# Ge (P6_3/mmc): reaching a set maximum zone-centre phonon frequency without LO shift by adjusting biaxial strain in the (0001) plane

I am looking for the biaxial strain in the (0001) plane at which the maximum zone-centre phonon frequency without LO shift of Ge (P6_3/mmc) comes to 296 cm⁻¹ (within 1 cm⁻¹), using PBEsol in VASP. For this question I am limited to the settings -4.5, -3, -1.5 and 0 %, and I cannot place runs between them.

I started at 0 %, which gives 280 cm⁻¹. First run: extreme setting, value too low. Remaining settings lie on one side. Run at -3 % gives 302 cm⁻¹. Fitting a line to the last two runs puts the target at about -2.2 %, so I went to -1.5 % as the nearest setting. It gives 296 cm⁻¹. This meets the target within the tolerance, so I concluded the search after three runs.

The following table gathers the runs discussed above, listed in the sequence in which I performed them.

| strain (%) | max. phonon at Γ, no LO shift (cm⁻¹) |
|---|---|
| 0 | 280 |
| -3 | 302 |
| -1.5 | 296 |